Picking one of the crystals of space group R3m by its maximum zone-centre phonon frequency without LO shift

The aim is to find, among 8 crystals of space group R3m, one with a maximum zone-centre phonon frequency without LO shift of 342.28 cm⁻¹, to within 10.00 cm⁻¹. Candidates are calculated one after another with r2SCAN, using the unnamed plane-wave code. Here are the bulk moduli of all candidates, taken from earlier calculations.

```json
[
  {"candidate": "ZnS", "bulk modulus (GPa)": 78.38},
  {"candidate": "TiVMoC2", "bulk modulus (GPa)": 244.11},
  {"candidate": "In4SbP3", "bulk modulus (GPa)": 59.07},
  {"candidate": "KNbO3", "bulk modulus (GPa)": 124.89},
  {"candidate": "Be3CdSeS3", "bulk modulus (GPa)": 77.84},
  {"candidate": "Al2AsP", "bulk modulus (GPa)": 82.84},
  {"candidate": "Si3Ge", "bulk modulus (GPa)": 90.93},
  {"candidate": "AlIn3Sb3P", "bulk modulus (GPa)": 51.64}
]
```

Earlier results for crystals of space group R3m show that those with a higher bulk modulus mostly have a higher maximum zone-centre phonon frequency without LO shift. This guides the choice of the next candidate. Candidate 1 is KNbO3. The calculation gives 592.01 cm⁻¹. The result is too high. We move to a crystal with a lower bulk modulus, AlIn3Sb3P (51.64 GPa), which gives 349.42 cm⁻¹. Since this lies within the tolerance, the search ends with this crystal.